The search covers 11 crystals of space group P1 that contain bismuth, looking for one with a density of 9.418 g/cm³, within 0.200 g/cm³. Each candidate is calculated separately with PBE in VASP.

For each candidate, the table below gives its mean atomic mass, which is known beforehand.

```
candidate,mean atomic mass (u)
Tl3BiO4,110.8
Si3Bi2TeSe2,98.5
Bi,209.0
In5Bi7Te5Se7,134.5
Bi3O,160.7
PbBiCl5,84.8
SnBiO2,89.9
Bi2Te2O3,103.0
Sr3HfBi,130.1
Bi6Te,197.4
Al3BiO3,48.3
```

Earlier results for crystals of space group P1 that contain bismuth show that those with a higher mean atomic mass mostly have a higher density. This guides the choice of the next candidate.

For PbBiCl5, the first candidate, the result is 4.098 g/cm³. The value is below the target, so the next choice is Bi, with a higher mean atomic mass of 209.0 u, and it gives 9.550 g/cm³. This is the crystal the search was looking for, found after two runs.